Searching among point defects in crystals that contain sulfur for a given change in volume per atom

Calculations with SG4, carried out in VASP for one candidate after another, are used to find which of 9 point defects in crystals that contain sulfur has a change in volume per atom of 12.7 % within 0.1 %.

Each candidate has a distance to the site's neighbours known from earlier calculations. These values appear in the following table.

| candidate | crystal structure | defect | mean distance to neighbours (Å) |
|---|---|---|---|
| CdAg2SnSe2S2 | Fmm2 | As-doped, cell of 32 atoms | 2.558 |
| ZnS | P6_3mc | 25% Sn | 2.770 |
| Cu2HgSnS4 | I-42m | Al-doped, cell of 32 atoms | 2.272 |
| PtS | P4_2/mmc | C-doped, cell of 32 atoms | 2.028 |
| Mg2AlAgS4 | I-42m | Zn-doped, cell of 40 atoms | 2.336 |
| CdCu2SiS4 | Pmn2_1 | Ag-doped, cell of 32 atoms | 2.490 |
| CdAg2SnSeS3 | Cm | 8.33% Cl | 2.769 |
| BaLaAlS4 | P2_1/m | Sc-doped, cell of 28 atoms | 2.665 |
| V2AuPdS4 | P-3m1 | Mn-doped, cell of 32 atoms | 2.267 |

In the search that follows, one guide is the trend seen earlier for point defects in crystals that contain sulfur: where the distance to the site's neighbours is larger, the change in volume per atom is mostly larger as well.

A first calculation, for Al-doped Cu2HgSnS4, yields a change in volume per atom of -1.9 %.

Since the value falls short of the target, the search moves to ZnS with 25% Sn, whose distance to the site's neighbours of 2.770 Å is larger. Its result is 12.7 %.

The crystal sought is therefore this one, found within the tolerance of the target after two runs.